At which biaxial strain in its plane does TiS2 (single layer) have a band gap of 0.585 eV? Tolerance 0.020 eV. Runs use r2SCAN in VASP 6.6.1. The available settings are 0, +1, +2 and +3 %. Nothing in between can be run.

First run at +3 %: 0.673 eV. The first run used the setting at one end of the range. Its value was too high. Only settings on one side are left, so +2 % is next. It gives 0.576 eV. This is within the tolerance of the target. The search ends.